At what biaxial strain in the (0001) plane does the mean nearest-neighbour distance of PtSe2 (CdI2 type) come to 2.518 Å, within 0.001 Å? Calculations with PBE+D3(BJ) in VASP 6.6.1 will settle this. We should keep in mind that runs can only be made at the following settings: -3, -2, -1 and 0 %.

The first run, at -3 %, gives 2.504 Å. The value so far is too low. Since stretching a crystal usually moves its atoms apart, the next setting should lie on the side this indicates, and so we take -2 %, which gives 2.511 Å. A linear estimate from the last two runs puts the target at roughly -1.0 %. The nearest setting is -1 %, which gives 2.518 Å. With this the target of 2.518 Å is reached within the tolerance, and the search ends after three runs.

The following table gathers the runs from the preceding steps, kept in their original order.

| strain (%) | mean nearest-neighbour distance (Å) |
|---|---|
| -3 | 2.504 |
| -2 | 2.511 |
| -1 | 2.518 |